We searched for the pressure that gave MnHgPb2O4 (P4/mmm) a band gap of 0.342 eV, within 0.050 eV. The calculations used HSE06 in VASP. A prior relaxation with PBE supplied the crystal structures. We could run the calculations at 0, 2.5, 5 and 7.5 GPa and at no other settings.

First we tried 0 GPa. That gave 1.315 eV. The first run had used the setting at one end of the range. Its result was too high. Only settings on one side were left. The next was 2.5 GPa. It gave 1.002 eV.

The linear estimate from the last two runs was about 7.8 GPa. The nearest setting we could use was 7.5 GPa. There the value was 0.308 eV. That fell within the tolerance. No further run was needed.